Using PBE in the unnamed code, I search for the biaxial strain in the (001) plane that gives CrO3 (Ama2) a minimum direct gap of 1.999 eV, with a tolerance of 0.006 eV. I took the structures from an earlier relaxation with PBE+D3(BJ). In this workflow I am limited to the settings -3.6, -2.4, -1.2 and 0 %.

The run at 0 % comes first and gives 2.038 eV.

Because the first run, at the end of the range, gave a value that was too high, I could only move in one direction. I chose −1.2 % and obtained 1.996 eV.

The value is within the tolerance, which completes the search in two runs.

An interpolation between the runs puts the exact value of 1.999 eV at about −1.11 %.